## The strain along [11-20] under uniaxial stress at which Sb2TeSe2 (R-3m) reaches a given transverse strain

The question here is what strain along [11-20] under uniaxial stress brings the transverse strain of Sb2TeSe2 (R-3m) to -0.67 %, within 0.07 %. Runs with r2SCAN+D3(BJ) in the unnamed code are used to find it. Within this data set, results can only be looked up at -2, -1, +1 and +2 %.

A first run is made at +1 %. It gives -0.34 %.

At this point the value is too high. The search continues on the side given by the fact that a crystal that is stretched in one direction usually shrinks across it, which leads to +2 % and a result of -0.69 %.

This meets the target of -0.67 % within the tolerance. The search took two runs in total.